The aim is to identify which of 9 crystals that contain vanadium has a formation energy of -0.463 eV/atom, to within 0.030 eV/atom. The formation energy is calculated with PET-OMat-S in UPET, one candidate at a time.

Values of the mean nearest-neighbour distance, obtained in earlier calculations, are available for all candidates and are given below.

\begin{tabular}{lr}
\hline
candidate & mean nearest-neighbour distance (Å) \\
\hline
VNi4Mo (C2/m) & 2.5183 \\
V2Ni5Pd5 (Pmmm) & 2.5745 \\
TaV2MoC4 (C2/m) & 2.1096 \\
ScVSi4 (F222) & 2.5512 \\
ZrVNi4 (C2/m) & 2.4903 \\
V2Ga3As3 (R32) & 2.6150 \\
HfV4N5 (I4/m) & 1.9916 \\
ZrVMo2 (P2/m) & 2.6707 \\
Hf2VC3 (P2/m) & 2.2184 \\
\hline
\end{tabular}

The choice of candidates draws on earlier results for crystals that contain vanadium, which indicate that a larger mean nearest-neighbour distance mostly goes together with a higher formation energy.

The first candidate is VNi4Mo, with a formation energy of -0.160 eV/atom.

To lower the result, a candidate with a smaller mean nearest-neighbour distance is selected, namely Hf2VC3 (2.2184 Å). It yields -0.722 eV/atom.

To raise the result, a candidate with a larger mean nearest-neighbour distance is selected, namely ZrVNi4 (2.4903 Å). It yields -0.284 eV/atom.

The search ends here without success. On the basis of the results so far and the rule that directed the search, the wanted crystal would have a mean nearest-neighbour distance between 2.2184 Å and 2.4903 Å. Among the candidates not yet tried, none lies in this interval. The closest value reached was ZrVNi4's, -0.284 eV/atom.